The aim is to set the strain along [001] under uniaxial stress so that TaVCo4 (F-43m) reaches a volume per atom of 11.482 Å³, to within 0.009 Å³. Calculations with PBEsol in VASP 6.6.1 are used for this. We can only run the calculations at -3.6, -2.4, -1.2 and 0 %.

A first calculation at -3.6 % gives 11.462 Å³. The current value is too low. It is known that stretching a crystal usually gives it more volume. This points towards -1.2 %, which gives 11.553 Å³.

The runs at -3.6 % and -1.2 % lie on either side of the target. A run at -2.4 %, in between, gives 11.506 Å³. Here no setting is good enough. The target, 11.482 Å³, lies between the results for -3.6 % and -2.4 %, which are neighbours. Both are outside the tolerance. Of the two, -3.6 % comes closest with 11.462 Å³. Interpolating linearly, the target would be reached at about -3.1 %.